The task is to find, among 10 crystals that contain zirconium, one with a longitudinal speed of sound of 6.668 km/s, to within 0.090 km/s. Each candidate is calculated separately with MACE-MPA-0 in MACE. Earlier calculations give the mean nearest-neighbour distance for every candidate, as listed below.

```
candidate            mean nearest-neighbour distance (Å)
ZrIr3 (Cu3Au type)                                  2.82
ZrIn2N3 (Immm)                                      2.32
ZrTaN2 (P-6m2)                                      2.23
Zr2HfMoC2N2 (Pm)                                    2.24
Zr2HO3 (Pn-3m)                                      2.21
Ba3Zr2SnO9 (P4/mmm)                                 2.28
Zr3Si3N8 (C2)                                       1.81
Zr7NiSi8 (Pm)                                       2.55
Zr2Hf3SnO2 (C2)                                     2.25
CaZrPI (R3m)                                        2.78
```

Within crystals that contain zirconium, the longitudinal speed of sound has mostly been lower where the mean nearest-neighbour distance is larger, according to earlier results. This rule, limited to crystals that contain zirconium, steers the choice of candidates.

For Zr2HO3, the first candidate, the calculated longitudinal speed of sound is 7.354 km/s. Since the result lies above the target, we turn to a crystal with a larger mean nearest-neighbour distance. This is ZrIn2N3, at 2.32 Å, and it gives 5.087 km/s. A linear estimate through the last two results gives a mean nearest-neighbour distance of about 2.24 Å. Next is Zr2HfMoC2N2, with 2.24 Å, the closest among the remaining candidates. The result is 6.686 km/s. This is close enough to 6.668 km/s, so this crystal is the answer to the search.